The aim of this part of the work was to locate the biaxial strain in the (0001) plane for which the volume per atom of PdTe2 (CdI2 type) equals 25.640 Å³ within a tolerance of 0.040 Å³. The calculations were carried out with PET-MAD-S 1.6 in UPET. Since runs are possible only at -2.4, -1.2, 0, +1.2 and +2.4 %, the answer is restricted to these values.

We began at 0 %, where the calculation yields 25.311 Å³. It is known that stretching a crystal usually gives it more volume. As the current result was too low, this pointed to +2.4 % as the next setting, and the run there gave 25.717 Å³. Because the values at 0 % and +2.4 % lie on either side of the target, the following run was placed at +1.2 %, in between, and gives 25.524 Å³. No available setting reached the target of 25.640 Å³ within the tolerance. Although it lies between the results for the adjacent settings +1.2 % and +2.4 %, both miss it, with +2.4 % coming closest at 25.717 Å³. A straight line between the two results would reach the target at about +1.9 %.

A complete record of the runs discussed above is given in the table that follows, in the order of their execution.

```
strain (%)  volume per atom (Å³)
0                         25.311
2.4                       25.717
1.2                       25.524
```